## Tuning the strain normal to the plane of MgZnSn2O6 (R3) by changing the biaxial strain in the (0001) plane

In this example, the question is at which biaxial strain in the (0001) plane the strain normal to the plane of MgZnSn2O6 (R3) reaches 1.235 %, within 0.100 %. To answer it, we run calculations with MACE-MPA-0 in MACE. Keep in mind that runs can only be done at the following settings: -1.5, -0.75, +0.75 and +1.5 %.

As a first run, we take +0.75 %. This gives -0.576 %.

So far the value is too low. Since a crystal that is stretched in a plane usually gets thinner across it, the next setting should lie on the side this points to, so we try -1.5 %. It gives 1.202 %.

Since this lies within the tolerance, no further runs are needed.